Aim of this series: the pressure giving AlAgSe2 (I-42d) a minimum direct gap of 1.20 eV within 0.01 eV, found from runs with PBEsol+D3(BJ) in GPAW 26.7.0. We could run the calculations at 0, 0.5, 1, 1.5 and 2 GPa, and at no other settings.

The first run, at 0 GPa, gave 1.15 eV.

The first run had used a setting at one end of the range, and its result was too low. Only settings on one side were left, so 1 GPa came next. It gave 1.20 eV.

The search ended here, since the result was inside the tolerance. Total: two runs.